### Selection from crystals that contain hafnium by volume per atom

Among 9 crystals that contain hafnium, one with a volume per atom of 18.2 Å³ to within 0.5 Å³ was sought. Candidates were calculated one at a time with PBE in the unnamed code. The mean atomic mass is already known for every candidate and is listed below.

```json
[
  {"candidate": "HfTa (P6_3/mmc)", "mean atomic mass (u)": 179.72},
  {"candidate": "Hf2NbO2 (C2/m)", "mean atomic mass (u)": 96.38},
  {"candidate": "Hf2O3 (Pc)", "mean atomic mass (u)": 81.00},
  {"candidate": "Hf6Al2O15 (P1)", "mean atomic mass (u)": 59.34},
  {"candidate": "Hf3Br (P4/mmm)", "mean atomic mass (u)": 153.84},
  {"candidate": "HfSiO4 (I-42m)", "mean atomic mass (u)": 45.10},
  {"candidate": "HfGe3 (Cu3Au type)", "mean atomic mass (u)": 99.09},
  {"candidate": "Hf2H (F-43m)", "mean atomic mass (u)": 119.33},
  {"candidate": "Hf3Ti (Cu3Au type)", "mean atomic mass (u)": 145.83}
]
```

The choice of candidates was guided by earlier results for crystals that contain hafnium, in which those with a higher mean atomic mass mostly show a larger volume per atom.

First in line is Hf2H, yielding 22.4 Å³. The value lies above the target. The search therefore moves to Hf2O3, whose mean atomic mass of 81.00 u is lower, and obtains 13.5 Å³. A straight line through the last two results puts the target at a mean atomic mass of about 101.24 u. Of the remaining candidates, HfGe3 comes nearest (99.09 u) and gives 18.4 Å³. The search thus ends with this crystal, which meets the target within the tolerance.